At which biaxial strain in the (001) plane does the mean nearest-neighbour distance of Si3Ge3Sn4 (Imm2) reach 2.499 Å, within 0.002 Å? This is answered by calculations with r2SCAN in VASP 6.6.1. The admissible settings are -4.5, -3, -1.5 and 0 %, and no values between them are computed.

A first calculation at 0 % gives 2.547 Å. So far the value is too high. It is known that stretching a crystal usually moves its atoms apart. The search therefore moves to -1.5 %, with the result 2.531 Å. A straight line through the last two runs reaches the target at about -4.5 %. The nearest available setting is -4.5 %, which gives 2.500 Å. The run at -4.5 % gives 2.500 Å, close enough to 2.499 Å. The search ends here after three runs.